Our task concerns CdSe (wurtzite). We look for the biaxial strain in the (10-10) plane at which its in-plane stress is 0.61 GPa, within 0.10 GPa. The calculations use PET-OMat-S and run in UPET. Keep in mind that only a few settings are available. They are -2, -1, +1 and +2 %.

The first run is at −1 %. It gives −0.68 GPa.

The current value is too low. Here the physics helps, since more stretching needs more tensile stress. The next setting is therefore +2 %. It gives 1.28 GPa.

A linear estimate from the last two runs points to about +1.0 %. We cannot use that exact value. The closest setting is +1 %, and it gives 0.66 GPa.

That is what we wanted. The target of 0.61 GPa is reached within the tolerance, and the search ends after three runs.